Calculations with PBE+D3 in SIESTA 5.4.2 were used to find the strain along [1-100] under uniaxial stress that brought the volume per atom of Al2SbAs (P3m1) to 26.99 Å³, within 0.02 Å³. Settings available for the runs: -1, 0, +1 and +2 %. Nothing in between could be run.

The first run, at 0 %, gave 26.71 Å³. Result too low. Because stretching a crystal usually gives it more volume, the search moved to +2 %, which returned 26.99 Å³. The result lay within the tolerance, so the search stopped there.